We determine the biaxial strain in the (001) plane at which the maximum zone-centre phonon frequency without LO shift of MgF2 (rutile) reaches 515 cm⁻¹ within 2 cm⁻¹, using PBE calculations in Quantum ESPRESSO. Calculations are available only at the following settings: -2, -1, 0, +1 and +2 %.

The first setting, 0 %, yields 491 cm⁻¹.

The result is below the target. A single run does not indicate the direction, so +2 % is tested next, giving 467 cm⁻¹.

A linear fit to the two most recent results places the target near -2.0 %. At -2 %, the nearest setting available, the result is 516 cm⁻¹.

The target is met at -2 % with 516 cm⁻¹, after three runs in total.